Which of the crystals of space group R3m has the wanted minimum direct gap

Using optB88-vdW in CP2K, we calculate the minimum direct gap of 10 crystals of space group R3m one by one until one reaches 2.211 eV, within 0.100 eV. The table below lists the volume per atom of each candidate, taken from earlier calculations.

| candidate | volume per atom (Å³) |
|---|---|
| BiSbTeSe2 | 31.327 |
| Al2O3 | 9.220 |
| GeSnTeSe | 29.736 |
| MoS2 | 18.441 |
| BaSnPCl | 32.281 |
| Al6GaSbAs6 | 24.556 |
| LiAgCl2 | 23.763 |
| InGaZnO4 | 12.213 |
| ZrTiGe2O6 | 13.448 |
| GaInSeS | 26.378 |

For crystals of space group R3m, previous results suggest a simple guide: where the volume per atom is larger, the minimum direct gap is mostly smaller. The candidates are picked with this in mind.

The search starts with Al2O3, which gives 4.267 eV. That is too high, so the next candidate has a larger volume per atom: LiAgCl2, with 23.763 Å³. It gives 2.254 eV. This crystal is the one that was looked for, so the search ends here.